Which share of Al replaced by Ga gives MgAl2O4 (R3m) an electronic permittivity of 3.32, within 0.03? We address this with EV93 calculations in VASP 6.6.1. The geometries come from an earlier relaxation with r2SCAN. Calculations are available only at 0, 25, 50, 75 and 100 %.

We begin with 25 %, which gives 3.14. This is below the target. We probe a second setting, 75 %, to find the trend. The result is 3.45.

The last two runs define a straight line. This line meets the target at about 54 %. We use 50 %, the nearest available setting, and obtain 3.31. With this result inside the tolerance, the search stops.